**GaIn4As5 (Cm): finding the right share of In replaced by Al for a target band gap**

What share of In replaced by Al puts the band gap of GaIn4As5 (Cm) at 1.2 eV? Within 0.1 eV is good enough. We try settings one by one with PBEsol in Quantum ESPRESSO. We can't pick any setting we like. We can run at 0, 50, 75 and 100 %, and only there.

We start at 75 %. That gives 0.7 eV.

We're below the target. Which way to move? One run can't say. So we try 50 %, and get 0.4 eV.

That step went the wrong way. So we go to the other side, to 100 %. That gives 1.2 eV.

That is inside the tolerance. We end the search after three runs.